Which of the crystals that contain arsenic reaches the wanted transverse speed of sound

This section describes a search among 14 crystals that contain arsenic for a transverse speed of sound of 2.12 km/s, within a tolerance of 0.05 km/s. Each candidate was calculated in turn with SevenNet-l3i5 as implemented in SevenNet 0.13.0.

The table below gives the volume per atom for each candidate, as obtained in earlier calculations.

```
candidate          structure  volume per atom (Å³)
MgBeGe2As4               I-4                22.910
AlGa4As4N              I-4m2                20.802
Ga4In2Sb4AsP              Pm                29.046
Li6BiAsO8                 P2                 9.757
Ta2As3                  C2/m                19.103
Y2AsPO8                I-4m2                13.012
Mg2HfSiAs4               I-4                26.223
TiAlAs2                P-4m2                24.325
Al2SbAs                 P3m1                26.948
In4BiAsP2                R3m                30.445
Hf5MnAs4                C2/m                18.344
LiZnAs          half-Heusler                17.812
CdGeAsP                  R3m                25.664
AlGa3In2Sb3As3            P1                28.730
```

For crystals that contain arsenic, earlier results indicate that the transverse speed of sound is mostly lower where the volume per atom is larger. The choice of candidates follows this trend.

1. For the first candidate, TiAlAs2, the calculation yields a transverse speed of sound of 1.84 km/s.
2. Since the result is too low, we moved to a smaller volume per atom and calculated AlGa4As4N (20.802 Å³), obtaining 2.35 km/s.
3. The linear estimate based on the last two results is a volume per atom of about 22.391 Å³. We therefore calculated MgBeGe2As4, whose volume per atom of 22.910 Å³ is the closest among those left, and obtained 2.13 km/s.

With this result, the crystal is identified after three runs.